The question is at which strain along [111] under uniaxial stress the uniaxial stress of KCl (rock salt) reaches -0.18 GPa, within 0.02 GPa. It is answered by PBEsol calculations in Quantum ESPRESSO. Only the settings -1, -0.5, +0.5 and +1 % can be used for the runs.

A starting run at -0.5 % yields -0.08 GPa. It is known that more stretching needs more tensile stress. With the current value too high, the search was therefore moved to -1 %, which gave -0.17 GPa. The target of -0.18 GPa is reached within the tolerance. No further settings were tried.